At which pressure does the mean nearest-neighbour distance of Be (hcp) come to 2.187 Å, within 0.002 Å? I settle this with PBEsol calculations in Quantum ESPRESSO. My calculations are restricted to the settings 0, 1.5, 3, 4.5 and 6 GPa, so I cannot evaluate any value in between.

At 0 GPa, the first calculation yields 2.206 Å.

So far the value is too high. It is known that pressure usually brings the atoms closer together. I therefore choose 1.5 GPa as the next setting and obtain 2.198 Å.

A straight line through the last two runs reaches the target at about 3.6 GPa. The nearest available setting is 3 GPa, which gives 2.190 Å.

Moving in the same direction, I run next at 4.5 GPa and obtain 2.182 Å.

No available setting meets the tolerance. The target of 2.187 Å lies between the results for 3 GPa and 4.5 GPa, which are neighbouring settings, but neither result is close enough. The closer of the two is 3 GPa, at 2.190 Å. A straight line between the two results reaches 2.187 Å at about 3.6 GPa.